Finding the biaxial strain in the (0001) plane that gives ScAlGa2N4 (P3m1) the wanted mean nearest-neighbour distance

We want to find the biaxial strain in the (0001) plane at which ScAlGa2N4 (P3m1) has a mean nearest-neighbour distance of 1.9788 Å, give or take 0.0007 Å. To find it, we run PET-OMat-S in UPET. Runs exist for 0, +1.2, +2.4 and +3.6 %. Those are the only settings we can pick from.

At +2.4 %, the first calculation comes out at 1.9771 Å.

The current value is too low. It is known that stretching a crystal usually moves its atoms apart. Following that, the next setting is +3.6 %, with a result of 1.9806 Å. Between +2.4 % and +3.6 % there is no other setting to try, and the target of 1.9788 Å lies between their results. Neither is within the tolerance. The best we have is +2.4 %, with 1.9771 Å. A straight-line interpolation suggests the target would sit near +3.0 %.